### Which strain along [110] under uniaxial stress gives HfSiO4 (I4_1/amd) the required minimum direct gap

r2SCAN calculations in VASP locate the strain along [110] under uniaxial stress that gives HfSiO4 (I4_1/amd) a minimum direct gap of 6.384 eV, within 0.008 eV. The setup permits calculations at -1.5, -0.75, 0, +0.75 and +1.5 % and at no other settings.

Starting at 0 %, the result is 6.406 eV. That is too high, and one run does not show which way to go, so the second run uses −0.75 %. It gives 6.419 eV.

A linear estimate from the last two results points to roughly +1.27 %, so the next run goes to +1.5 %, the closest available setting, and returns 6.327 eV. The target lies between the results at 0 % and +1.5 %, so the next run uses +0.75 %, between them. It gives 6.368 eV. No setting meets the tolerance. The target of 6.384 eV lies between the results for the neighbouring settings 0 % and +0.75 %, but neither result comes close enough. The nearer one is +0.75 %, with 6.368 eV, and a straight line between the two results reaches the target at about +0.43 %.